Target: an elastic constant C33 of 82.8 GPa within 1.0 GPa, among 11 crystals of space group I-42m that contain sulfur. Each candidate was calculated individually with PBEsol using the unnamed code. The table below lists the mean nearest-neighbour distance of each candidate as known from earlier calculations.

| candidate | mean nearest-neighbour distance (Å) |
|---|---|
| TiCdCu2S4 | 2.3058 |
| GaTlCu2S4 | 2.3150 |
| Mg2ZnHgS4 | 2.3819 |
| Zn2AlAgS4 | 2.3068 |
| Cu2ZnSnS4 | 2.2992 |
| Zn2GaAgS4 | 2.3194 |
| Zn2AlCuS4 | 2.2820 |
| HfZnCu2S4 | 2.2996 |
| Mg2InCuS4 | 2.3565 |
| Sc2CuAgS4 | 2.3490 |
| MgCu2SiS4 | 2.2175 |

Among crystals of space group I-42m that contain sulfur, a larger mean nearest-neighbour distance has mostly gone with a lower elastic constant C33 in earlier results, and the selection was made accordingly.

The first candidate is GaTlCu2S4, with an elastic constant C33 of 97.8 GPa. The value lies above the target. Mg2InCuS4, whose mean nearest-neighbour distance is larger at 2.3565 Å, was calculated next and gives 82.5 GPa. This crystal is the one sought, and the search ends after two runs.